# How the density of BaSr2Sn3O6 (C2) depends on biaxial strain in the (001) plane

I ran PET-OMat-S in UPET to find the biaxial strain in the (001) plane at which BaSr2Sn3O6 (C2) reaches a density of 5.930 g/cm³. The tolerance was 0.010 g/cm³. Any run would have to use one of -3.6, -2.4, -1.2 and 0 %.

I started at 0 %. That gives 5.627 g/cm³.
Right now the value is too low. Since stretching a crystal usually lowers its density, I moved to -1.2 %. The value there is 5.734 g/cm³.
From the last two runs, a linear estimate gives about -3.4 %. The closest available choice is -3.6 %. The result there is 5.923 g/cm³.
This is close enough to 5.930 g/cm³. The search ends after three runs.